The aim was a band gap of 1.227 eV for MgSiN2 (P3m1), within 0.008 eV, by adjusting the biaxial strain in the (0001) plane. All runs were RPBE calculations in VASP 6.6.1. We can run at 0, +0.5, +1 and +1.5 %, but not at anything in between or beyond those.

At 0 %, the starting point, the result was 1.378 eV.

The first run used a setting at one end of the range, and its result was too high. That leaves only the settings on one side, so I tried +0.5 % next, which gave 1.329 eV.

A straight line through the last two runs reaches the target at about +1.54 %. The nearest available setting is +1.5 %, which gave 1.226 eV.

That falls within the tolerance, so no further runs were needed.